**Which of the crystals that contain copper reaches a target elastic constant C11**

The question is which of 12 crystals that contain copper has an elastic constant C11 of 268.2 GPa, within 6.0 GPa. To answer it, the elastic constant C11 is calculated with EAM in LAMMPS, one candidate after the other. The table lists the volume per atom of each candidate, taken from earlier calculations.

| candidate | structure | volume per atom (Å³) |
|---|---|---|
| AlCuAg | half-Heusler | 17.467 |
| TaCu2 | P6/mmm | 13.715 |
| FeCu3 | Cu3Au type | 11.927 |
| ZrAlCu2 | Heusler | 15.233 |
| Ni3CuAg2 | P3m1 | 13.610 |
| NiCu3Pt | P3m1 | 13.037 |
| CoNi2Cu2 | R-3m | 11.319 |
| Cu3Pt2 | R-3m | 13.124 |
| CoNi2Cu2Pt | P3m1 | 11.801 |
| CuAg | R-3m | 14.942 |
| Ni2Cu3Ag3 | P-6m2 | 14.919 |
| Cu5Ag | P4/mmm | 13.032 |

Within crystals that contain copper, those with a larger volume per atom have mostly shown a lower elastic constant C11 in earlier results, and this guides the search.

The first candidate is CuAg, and its elastic constant C11 comes out as 175.0 GPa.

The value falls short of the target, so the next choice is FeCu3, whose volume per atom is smaller at 11.927 Å³. Its result is 152.0 GPa.

The rule of thumb did not hold for FeCu3, whose result lies further from the target. The volume per atom alone does not decide the outcome, and the search continues. To bring the value up, the search moves to a smaller volume per atom. With 11.319 Å³, CoNi2Cu2 is chosen, and it gives 266.8 GPa.

This crystal is the one that was looked for, and the search ends here.